Searching crystals that contain calcium for a chosen band gap

Let's find which of 14 crystals that contain calcium reaches a band gap of 2.20 eV, within 0.20 eV. The band gap of each candidate comes from r2SCAN in VASP 6.6.1, one at a time. The structures weren't relaxed again. They had been relaxed with PBEsol before.

We start with the mean atomic mass, which is known for all of them.

| candidate | mean atomic mass (u) |
|---|---|
| CaBi2 (Cmcm) | 153 |
| CaY4CdSe8 (F-43m) | 81 |
| Ca2In (Pnma) | 65 |
| Ca2ScMnBi4 (P-4m2) | 127 |
| CaCr2O4 (spinel) | 30 |
| CaLi2PbO4 (I-42m) | 41 |
| CaCO3 (R-3c) | 20 |
| CaAl2Ge2 (P-3m1) | 48 |
| CaCdO2 (P4/mmm) | 46 |
| SrCaZnN2 (Cmcm) | 44 |
| Ba5NaCaLiN2 (Amm2) | 78 |
| BaCaGe2O6 (P4/mmm) | 42 |
| CaSc2Si2 (P4mm) | 37 |
| CaZrO3 (P4mm) | 36 |

For crystals that contain calcium, the mean atomic mass and the band gap have mostly moved in opposite directions in earlier results: a higher mean atomic mass, a smaller band gap. That tells us where to look next.

Let's begin with CaBi2. Its band gap is 0.00 eV. Since that's too low, we look for a lower mean atomic mass. For Ca2ScMnBi4 the mean atomic mass is 127 u, and the result is 0.00 eV. We're under the target, so the next candidate should have a lower mean atomic mass. Ba5NaCaLiN2 has 78 u, and it comes out at 0.00 eV. Too low. We go to a lower mean atomic mass and take CaCr2O4, whose mean atomic mass is 30 u. That gives 2.12 eV. Since the result is within the tolerance of the target value, this is the crystal we wanted.